### Adjusting the biaxial strain in the (001) plane to set the minimum optical phonon frequency of ZnCdO2 (P-4m2)

Using LDA in SIESTA, we look for the biaxial strain in the (001) plane at which the minimum optical phonon frequency of ZnCdO2 (P-4m2) equals 96.89 cm⁻¹ to within 0.80 cm⁻¹. Keep in mind that calculations can be run only at -2.4, -1.2, 0, +1.2 and +2.4 %, so the answer has to be one of these settings.

We start at 0 % and obtain 91.51 cm⁻¹. The result lies below the target, but a single run says nothing about the direction. A second run at +2.4 % gives 101.14 cm⁻¹. The last two points, joined by a straight line, suggest about +1.3 %. We take the nearest available setting, +1.2 %, which gives 96.79 cm⁻¹. Since this is within the tolerance, we stop here.

All runs from this section are summarised below, listed in the order in which they were done.

| strain (%) | min. optical phonon at Γ (cm⁻¹) |
|---|---|
| 0 | 91.51 |
| 2.4 | 101.14 |
| 1.2 | 96.79 |